Finding the share of Cl replaced by Br at which CuCl (zinc blende) reaches a chosen bulk modulus

This part asks at which share of Cl replaced by Br the bulk modulus of CuCl (zinc blende) comes to 60.88 GPa, with a tolerance of 0.40 GPa. To answer this, calculations were run with PET-OMAD-S+D3(BJ) in UPET 0.3.1. Calculations can only be carried out at the following settings: 0, 25, 50, 75 and 100 %.

A first run is made at 25 %, and it gives 67.31 GPa. This is higher than the target. To see which direction helps, a second run is made at 75 %, with a result of 63.02 GPa. The last two results suggest, using a straight line, that the target lies at about 100 %. The run at 100 %, the nearest available setting, gives 61.11 GPa. This result is close enough to the target of 60.88 GPa, and the search stops after three runs.